Which biaxial strain in the (001) plane gives the wanted birefringence for TiO2 (I4_1/amd)

At which biaxial strain in the (001) plane does the birefringence of TiO2 (I4_1/amd) equal -0.1022, within 0.0030? Calculations with PBEsol in the unnamed plane-wave code settle it. The search is limited to -3, -1.5, 0, +1.5 and +3 %. Runs cannot be made at any other setting.

First run: at +3 %, the value is -0.0754.

The first run used the setting at one end of the range. Its value was too high. Only settings on one side remain. The next run uses 0 %. It gives -0.1113.

The target lies between the results at 0 % and +3 %. The next run is at +1.5 %, between them. It gives -0.0971.

The search ends without a match. The results for 0 % and +1.5 % bracket -0.1022. No setting lies between them. Neither is close enough. The best is +1.5 %, which gives -0.0971. A line through both results crosses the target near +1.0 %.